Here we have 11 crystals of space group R3m, and we want the one whose maximum zone-centre phonon frequency without LO shift is 212 cm⁻¹, within 8 cm⁻¹. We'll compute maximum zone-centre phonon frequency without LO shift candidate by candidate with PBE in GPAW.

For guidance, this is the known mean atomic mass of each candidate:

```
candidate	mean atomic mass (u)
SnPbTe3	142
In2SbAs	107
GaAlSb2	85
B2PN	17
HgPbTeSe	154
CdZnS2	60
MgHgSe2	96
InTlP2	95
Ga2SbAs	84
Al2SbAs	63
HfZnP2	76
```

Earlier results for crystals of space group R3m show that those with a higher mean atomic mass mostly have a lower maximum zone-centre phonon frequency without LO shift. We can use that to guide the choice.

Starting with HgPbTeSe, the result is 136 cm⁻¹. Too low. Next is SnPbTe3, whose mean atomic mass is lower at 142 u, and it gives 151 cm⁻¹. Fitting a straight line through the last two results, we'd want a mean atomic mass of roughly 93 u. InTlP2 comes closest among the rest at 95 u. It gives 299 cm⁻¹. A linear estimate from the last two runs points to a mean atomic mass of around 123 u. So next is In2SbAs, at 107 u, and the result is 195 cm⁻¹. A straight line through the last two results puts the target at a mean atomic mass of about 105 u. The closest remaining candidate is MgHgSe2, at 96 u, and it gives 260 cm⁻¹. Think of it as a window on mean atomic mass, from 96 u up to 107 u. The results so far, together with the rule behind the search, say the crystal for 212 cm⁻¹ belongs in there. No candidate we still have untried is inside the window. In2SbAs is the closest, with 195 cm⁻¹.